This search went through 13 crystals that contain calcium to find one with an elastic constant C12 of 66 GPa, within 3 GPa, with the elastic constant C12 obtained for each candidate in turn from PBE calculations in VASP.

The table below gives the formation energy for each candidate, taken from calculations made earlier.

```
candidate          structure  formation energy (eV/atom)
Ca3GeAs                Pm-3m                     −0.5155
CaRuO3      cubic perovskite                     −1.6986
CaPbF4                P4/mmm                     −3.1436
CaSnSO2               P4/mmm                     −1.5337
Sr3CaPtO6               R-3c                     −2.3342
CaPbS2                P4/mmm                     −1.3323
CaMgHN                I4_1md                     −0.6094
Ca3SiS                 Pm-3m                     −0.8121
CaSc2SnO6                R-3                     −2.8168
Ca2SiCO6                 R32                     −2.5017
Ca2ZnCdSe4            P4/mmm                     −1.1625
CaTaO3      cubic perovskite                     −2.7745
NaCaLaI6                P312                     −1.6000
```

The choice of the next candidate followed earlier results for crystals that contain calcium, in which a higher formation energy was mostly accompanied by a lower elastic constant C12. First, CaPbS2 was calculated, giving an elastic constant C12 of 46 GPa. The value fell short of the target, so the search turned to a crystal with a lower formation energy, CaRuO3 at −1.6986 eV/atom. The result was 94 GPa. From the last two results, a linear estimate pointed to a formation energy of about −1.4849 eV/atom. Among the remaining candidates, CaSnSO2 was closest, with −1.5337 eV/atom, and its result was 66 GPa. This was the crystal in question, found after three runs.